Adjusting thickness of a film with (11-20) faces to reach a target ionisation energy for HgTe (wurtzite)

PBEsol calculations in GPAW are used to find the thickness of a film with (11-20) faces at which HgTe (wurtzite) has an ionisation energy of 5.06 eV, to within 0.01 eV. Only the settings 4.6, 6.9, 9.2 and 11.5 Å are open for runs.

At 6.9 Å the calculation gives 5.17 eV.

Above target. To find the direction, a second run at 9.2 Å: 5.06 eV.

That lies close enough to the target of 5.06 eV, and the search stops here after two runs.